For GeSnTeS (P4/mmm), the aim is a mean nearest-neighbour distance of 2.9019 Å within 0.0030 Å. The pressure is varied, and each setting is calculated with r2SCAN in GPAW 26.7.0. Only the settings 0, 1, 2 and 3 GPa were available for the runs.

A first calculation at 0 GPa gives a value of 2.9255 Å. Because pressure usually brings the atoms closer together, a result that is too high tells us which side of the range to try next. We therefore choose 2 GPa and obtain 2.8930 Å. A straight line through the last two runs reaches the target at about 1.5 GPa. The nearest available setting is 1 GPa, which gives 2.9086 Å. Since the settings 1 GPa and 2 GPa are neighbours and their results bracket the target of 2.9019 Å without either falling within the tolerance, no available setting satisfies the requirement. The closest is 1 GPa, which gives 2.9086 Å. A straight-line estimate puts the target at about 1.4 GPa.